For In2CuGeO6 (P-6m2), the strain normal to the plane should come to 4.12 %, within 0.50 %, and the task is to find the biaxial strain in the (11-20) plane that does this. Calculations are made with CHGNet 0.3.0 in the chgnet package. For reference, the settings that can be run are -3, -1.5, +1.5 and +3 %. Values in between cannot be computed directly.

The first run, at +1.5 %, gives -2.31 %.

So far the result is too low. It is known that a crystal that is stretched in a plane usually gets thinner across it. That points to -3 % as the next setting, and it gives 5.46 %.

The target lies between the results at -3 % and +1.5 %, so the next run is at -1.5 %, between them. It gives 3.08 %.

The available settings do not allow a result within the tolerance of the target. The two neighbours -3 % and -1.5 % bracket the target of 4.12 %, but both miss it. The better of them is -1.5 %, with 3.08 %. Drawing a straight line between their results, the target is reached at about -2.2 %.